Finding the strain along [100] under uniaxial stress that gives Si9Ge (I-4m2) a target uniaxial stress

Target: a uniaxial stress of 1.60 GPa ± 0.20 GPa for Si9Ge (I-4m2). The setting varied is strain along [100] under uniaxial stress, and each run is a SevenNet-l3i5 calculation in SevenNet 0.13.0. The available settings are limited to -1.6, -0.8, +0.8 and +1.6 %.

A first calculation at +0.8 % returns 0.99 GPa.
It is known that more stretching needs more tensile stress. As the value at this point was too low, +1.6 % was chosen next and returned 1.96 GPa.
Neither +0.8 % nor +1.6 % gives a result within the tolerance, although 1.60 GPa lies between them. Of the two, +1.6 % is nearer, with 1.96 GPa. A linear estimate between the two results puts the target at about +1.30 %.